Among 10 crystals of space group I-42d, the aim is to find one with a density of 6.8 g/cm³, within 0.1 g/cm³. The density is calculated with PBEsol in the unnamed code, one candidate at a time.

The candidates and their known mean atomic masses are listed below.

| candidate | mean atomic mass (u) |
|---|---|
| CO2 | 15 |
| HgCdTe2 | 142 |
| SnS2 | 61 |
| ScCuSe2 | 67 |
| MgCdTe2 | 98 |
| LiInTe2 | 94 |
| ZnCN2 | 26 |
| Ga2AsP | 61 |
| MgZnS2 | 38 |
| SiSnP2 | 52 |

Among crystals of space group I-42d, the mean atomic mass and the density mostly rise together, according to earlier results. The search uses this relation.

ZnCN2 is calculated first. The result is 3.4 g/cm³. Since the result is too low, a candidate with a higher mean atomic mass is chosen. HgCdTe2 has a mean atomic mass of 142 u and gives 6.9 g/cm³. It meets the target of 6.8 g/cm³ within the tolerance. The search ends after two runs.